## Biaxial strain in the (110) plane and the volume per atom of Zn4CdS5 (I-4m2)

We seek the biaxial strain in the (110) plane at which Zn4CdS5 (I-4m2) has a volume per atom of 20.78 Å³, within 0.02 Å³. The answer comes from PET-MAD-S 1.6 calculations in UPET. We can compute results at 0, +1, +2 and +3 %, and at no other setting.

The search begins at 0 %, with a result of 20.63 Å³. The value so far is too low. It is known that stretching a crystal usually gives it more volume. The next run therefore used +2 % and gave 20.92 Å³. By a linear estimate from the last two runs, the target lies near +1.0 %. The closest setting is +1 %. Its result is 20.79 Å³. This is close enough to the target of 20.78 Å³. The search stops here.